Which thickness of a film with (11-20) faces gives Al2AsP (R3m) the mean nearest-neighbour distance I want

This page records a search for the thickness of a film with (11-20) faces that brings the mean nearest-neighbour distance of Al2AsP (R3m) to 2.3626 Å (tolerance 0.0009 Å), using MACE-MPA-0 in MACE 0.3.16. I have 6, 7.9, 9.9 and 11.9 Å to choose from when setting up runs, and nothing in between.

Starting at 6 Å, I get 2.3533 Å. Since the starting setting was already an extreme one and the result was too low, I could only move in one direction. The next run, with 7.9 Å, gives 2.3622 Å. The target of 2.3626 Å is met within the tolerance, and the search stops.